## A search of crystals that contain copper by Young's modulus

Among 11 crystals that contain copper, I searched for one with a Young's modulus of 126.74 GPa, within 3.00 GPa. The calculations used SevenNet-0 in SevenNet, one candidate per run. The volume per atom of every candidate is already known from earlier calculations. I have listed them below.

```
candidate,volume per atom (Å³)
MgCuO3 (R-3),10.0
CuPdSn2 (P-3m1),20.0
Hf2CoCu (P4/mmm),16.2
Al2CuPt (P3m1),15.1
Li4CuAgAu2O4 (Fmm2),13.1
ZrHfCu6B (P4mm),13.5
HfTiCu3 (P4mm),14.9
Co2Cu2AgAuSn2 (Pmmm),15.5
CuIr (P-3m1),13.5
Zn2CuO3 (P6_3mc),12.2
LiCuAgTeS3I (P1),24.9
```

Earlier results for crystals that contain copper show that those with a larger volume per atom mostly have a lower Young's modulus. I used that to choose among the candidates.

1. Li4CuAgAu2O4 came first. Its Young's modulus is 61.48 GPa.
2. That is too low. So the next candidate has a smaller volume per atom: MgCuO3, at 10.0 Å³. It gives 128.45 GPa.

That matches the target of 126.74 GPa. The search ends with this crystal, after two runs.